The band gap of crystals of space group R3m: selection of a crystal with the wanted value

The search covers 12 crystals of space group R3m, with a target band gap of 1.786 eV and a tolerance of 0.060 eV. Calculations are made with LDA in CP2K 2026.2, one candidate at a time. The crystal structures were relaxed with PBE before these calculations.

The mean atomic mass, already known for each candidate, is listed below.

```
candidate    mean atomic mass (u)
Cd2TeSe                     107.8
YAlN2                        36.0
GeC4                         24.1
Al3InP4                      40.0
CdPbTeSe                    131.5
Al3InAs4                     61.9
Al2Ga2InSb5                  91.7
KScTeS                       60.9
Al3InSb4                     85.4
ZnCdIN                       79.7
Al3Ga2As5                    59.5
ScZnInO4                     41.3
```

Earlier results for crystals of space group R3m show that those with a higher mean atomic mass mostly have a smaller band gap. This is used to guide the choice of candidates.

1. First, ScZnInO4 is calculated. Its band gap is 1.583 eV.
2. Since the value is too low, YAlN2 is calculated next for its lower mean atomic mass of 36.0 u. The result is 1.793 eV.

The search among the crystals ends here, since this one fulfils the condition.